The question is at what biaxial strain in the (001) plane the band gap of ZrHfO4 (P-4m2) reaches 5.931 eV, to within 0.030 eV. It is answered by calculations with G0W0@PBE in ABINIT. These runs used structures relaxed previously with PBE. The set-up allows -1, 0, +1 and +2 % only, so any answer has to come from one of these.

At 0 % the calculation returns 5.857 eV. Too low so far. A second run at +2 % is needed to see which way to move. Result: 5.409 eV.

The last step went the wrong way, so the next run is at -1 %, on the other side. It gives 5.946 eV. This meets the target of 5.931 eV to within the tolerance, and the search ends.